## Locating the strain along [1-100] under uniaxial stress at which ZrRuAs (P-62m) reaches a target density

For ZrRuAs (P-62m), we vary the strain along [1-100] under uniaxial stress until the density matches 9.17 g/cm³ within 0.01 g/cm³. All runs use PBEsol in the unnamed code. The available settings are limited to -2, -1, 0, +1 and +2 %.

The first run, at 0 %, gives 9.21 g/cm³.

So far the result is too high. From physics, stretching a crystal usually lowers its density. This points to +1 %, and the run gives 9.17 g/cm³. The result meets the target of 9.17 g/cm³ within the tolerance, so the search stops after two runs.